**Selecting from crystals of four elements on the basis of band gap**

Which of 13 crystals of four elements has a band gap of 5.9 eV, within 0.2 eV? The band gap is calculated with HSEsol in VASP 6.6.1 for one candidate at a time. Structural relaxation preceded these calculations and was done with r2SCAN.

Listed below is the mean atomic mass of every candidate, which is known in advance.

```
candidate	structure	mean atomic mass (u)
ScCuNF	P3m1	35.4
BaSrSn2Se6	Imm2	93.6
BaCaTi2O6	Amm2	36.9
Hf2TiVO8	Imm2	48.6
MnAlSbS	R3m	58.9
YScInN3	Pm	48.5
CaFeAsF	P4/nmm	47.5
Sc2AlGaS6	Cm	37.9
MgZrAl2O6	R32	26.5
La2NiSnO6	P4/mmm	55.1
NaCNO	R3m	16.3
Zn3Cd3Se2S4	P3m1	68.3
Hg4PbSe2S3	I4mm	126.4
```

Since earlier results for crystals of four elements show a higher mean atomic mass mostly going with a smaller band gap, the candidates are chosen accordingly. First comes MnAlSbS, with a band gap of 1.2 eV. With the result below the target, MgZrAl2O6 is chosen for its lower mean atomic mass of 26.5 u. It gives 5.3 eV. By a linear estimate from the last two results, the target corresponds to a mean atomic mass of about 21.8 u. The closest remaining candidate, NaCNO at 16.3 u, gives 5.9 eV. The crystal thus meets the target within the tolerance, and the search ended.